### Nitrogen-doped crystals screened by maximum gap near the Fermi level

Which of 8 nitrogen-doped crystals has a maximum gap near the Fermi level of 1.5 eV, within 0.1 eV? We calculate the maximum gap near the Fermi level with PBEsol in GPAW, one candidate at a time. Earlier calculations give the change in volume per atom of each candidate. Here they are.

```
candidate  crystal structure                     defect  change in volume (%)
HfSnO4                  Cmmm  N-doped, cell of 24 atoms                   1.1
C                    diamond  N-doped, cell of 54 atoms                   0.3
TiSi3O8                 Immm  N-doped, cell of 36 atoms                   0.7
HfO2                P4_2/mnm  N-doped, cell of 24 atoms                   0.8
MgZn4O5                   Cm  N-doped, cell of 30 atoms                  -0.1
TiSiC2                  P3m1  N-doped, cell of 36 atoms                  -0.5
LaP3O9                C222_1  N-doped, cell of 26 atoms                   1.2
Zn4SiGeO8               P3m1  N-doped, cell of 28 atoms                  -0.2
```

Earlier results give us a rule of thumb for nitrogen-doped crystals. When the change in volume per atom is larger, the maximum gap near the Fermi level is mostly larger too. This guides which candidate we try.

We start with N-doped C. The result is 3.1 eV. The result is too high. We move to a smaller change in volume per atom and take N-doped TiSiC2 (-0.5 %). It gives 0.6 eV. From the last two results, a straight line points to a change in volume per atom of roughly -0.2 %. We take N-doped Zn4SiGeO8, with -0.2 %, as the closest. It gives 1.5 eV. This is the crystal we were looking for.